### How to find the pressure that gives TaVO5 (Pm) a wanted band gap

At which pressure does the band gap of TaVO5 (Pm) reach 1.047 eV, within 0.010 eV? We answer this with calculations using r2SCAN in VASP. The structures used here were relaxed beforehand with LDA, another method. Runs are available at 0, 3, 6 and 9 GPa and at no other settings.

Our starting point is 0 GPa, which gives 1.014 eV. The value from the first run, made at the end of the range, is too low. The remaining settings all lie on one side, so 3 GPa comes next. It yields 1.045 eV. This lies within the tolerance, so we are done.